Among 8 crystals that contain oxygen, which one has a volume per atom equal to 11.519 Å³, to within 0.100 Å³? We answer this by calculating the volume per atom of candidates in turn, using HSE06 in the unnamed code.

The known mean atomic masses of the candidates are these.

```
candidate           mean atomic mass (u)
BaSrTi2O6 (Pmm2)                   41.67
SrSc2ZrO6 (P4/mmm)                 36.48
ScVB2O6 (R-3)                      21.35
ZrTiO4 (Pmmm)                      33.85
PbTiO3 (P4mm)                      60.61
ZrO2 (P4_2/nmc)                    41.07
TiO (P-62m)                        31.93
ZrO2 (fluorite)                    41.07
```

For crystals that contain oxygen, earlier results indicate that the volume per atom is mostly larger where the mean atomic mass is higher. We let this steer the search. The first candidate is ScVB2O6, whose volume per atom comes out at 9.476 Å³. Since the value is too low, we choose SrSc2ZrO6, with a higher mean atomic mass of 36.48 u, and obtain 12.502 Å³. Drawing a straight line through the two most recent results, we expect the target near a mean atomic mass of 31.56 u. The closest remaining candidate is TiO, at 31.93 u, which yields 10.096 Å³. A linear estimate from the last two results points to a mean atomic mass of roughly 34.62 u. Among those not yet tried, ZrTiO4 lies nearest with 33.85 u, and we obtain 11.571 Å³. With this result we have found the crystal sought, and the search ends.